The formation energy of 13 crystals that contain vanadium is computed candidate by candidate at the PBE level in VASP until a value of -0.94 eV/atom within 0.09 eV/atom is obtained.

The table below lists the previously known mean atomic mass of each candidate.

| candidate | mean atomic mass (u) |
|---|---|
| VMn2AlO6 (R3) | 28.4 |
| V2SiS2N2 (P-6m2) | 31.7 |
| V6PdPt (P4/mmm) | 75.9 |
| LuV4Al8 (I4/mmm) | 45.7 |
| VWSi2 (Pmc2_1) | 72.7 |
| VAl4Ni15 (P4/mmm) | 52.0 |
| Nb4V2As5 (Ibam) | 77.1 |
| Ti2V3Mo3 (Pmm2) | 67.1 |
| Na2VNiO4 (C2/m) | 27.5 |
| V10BC9 (P3m1) | 31.4 |
| VS (NiAs type) | 41.5 |
| VTlC2 (R3m) | 69.8 |
| NaYVO4 (I4mm) | 32.4 |

Among crystals that contain vanadium, a higher formation energy has mostly been found together with a higher mean atomic mass in earlier work. The selection is guided accordingly.

Nb4V2As5 is calculated first and gives -0.45 eV/atom.

Since this result is too high, a crystal with a lower mean atomic mass is selected next: Ti2V3Mo3, with 67.1 u, which gives -0.06 eV/atom.

The value obtained for Ti2V3Mo3 does not follow the expected trend, suggesting that factors other than mean atomic mass play a role. Further candidates are calculated. As the result is too high, VAl4Ni15 is calculated next, its mean atomic mass of 52.0 u being lower. It yields -0.41 eV/atom.

A linear estimate from the last two results puts the target near a mean atomic mass of 29.1 u. The nearest remaining candidate, VMn2AlO6, with 28.4 u, yields -2.12 eV/atom.

Linear estimation based on the last two results indicates a mean atomic mass of roughly 44.7 u. The candidate nearest to this, LuV4Al8 at 45.7 u, results in -0.25 eV/atom.

The target is estimated at a mean atomic mass of about 39.3 u by a straight line through the last two points, and VS, with 41.5 u, is the closest remaining choice. It gives -0.89 eV/atom.

This result is within the tolerance, so this crystal was identified as the one sought.